At which number of layers does the band gap of InSe (C2/m) reach 1.35 eV, within 0.03 eV? Calculations with PBE+D3(BJ) in GPAW answer this. Calculations are available only at the following settings: 1, 2, 3 and 4 layers.

A first run at 2 layers yields 1.46 eV. This lies above the target. To learn which way the value moves, we add a run at 4 layers, and it gives 1.23 eV. The target lies between the results at 2 layers and 4 layers, so the next run is at 3 layers, between the two. It gives 1.34 eV. With this, the target of 1.35 eV is met within the tolerance, and the search is complete.